Searching crystals of space group R-3m for a target phonon-limited resistivity at 300 K

Among 11 crystals of space group R-3m, we want one whose phonon-limited resistivity at 300 K is 15.4 μΩ cm, within 1.0 μΩ cm. The phonon-limited resistivity at 300 K is calculated for each candidate in turn, with PBEsol in the unnamed code. Earlier calculations give the following Drude plasma energy for each candidate.

```
candidate  Drude plasma energy (eV)
AlAg                            8.1
Au                              8.7
Hf2Al3Ir                        3.9
Ti3Mo2                          4.3
ZrNbC2                          5.6
Ti2CO                           5.9
V2AlC                           3.8
Sc2PSe                          4.6
Hf2Al3Rh                        3.8
CoPtO2                          4.6
Zr2AlN                          3.9
```

Among crystals of space group R-3m, those with a higher Drude plasma energy mostly have a lower phonon-limited resistivity at 300 K, judging by earlier results. That shapes which candidate we try.

1. For the first candidate, Hf2Al3Ir, the phonon-limited resistivity at 300 K is 27.7 μΩ cm.
2. Above target, so on to ZrNbC2, where the Drude plasma energy is higher (5.6 eV). It gives 19.0 μΩ cm.
3. A linear estimate from the last two points lands at about 6.3 eV for Drude plasma energy. The closest remaining candidate is Ti2CO (5.9 eV), which gives 13.4 μΩ cm.

That wraps up the search. Going by the results so far and the rule we used to guide it, the crystal we want should have a Drude plasma energy between 5.6 eV and 5.9 eV, but none of the untried candidates falls in that range. The closest result was Ti2CO's, at 13.4 μΩ cm.